For YB2 (P6/mmm), which share of Y replaced by Hf brings the linear thermal expansion coefficient at 300 K to 5.80 ×10⁻⁶/K, within 0.04 ×10⁻⁶/K? We calculate it with PBEsol, using Quantum ESPRESSO. The settings we can actually compute are 0, 33.3, 66.7 and 100 %, and no others.

The first run, at 33.3 %, gives 5.68 ×10⁻⁶/K.

Too low, and with a single point the direction is unclear. A second run at 66.7 % gives 5.14 ×10⁻⁶/K.

The last step moved away from the target. At 0 %, on the opposite side, we get 5.86 ×10⁻⁶/K.

So the search ends without a match. 0 % and 33.3 % are adjacent settings that bracket 5.80 ×10⁻⁶/K, but neither is close enough. Of the two, 0 % is closer, giving 5.86 ×10⁻⁶/K. A linear estimate puts the crossing at about 11 %.

For reference, the table collects all runs from above in the order they were carried out.

| share replaced (%) | linear thermal expansion at 300 K (×10⁻⁶/K) |
|---|---|
| 33.3 | 5.68 |
| 66.7 | 5.14 |
| 0 | 5.86 |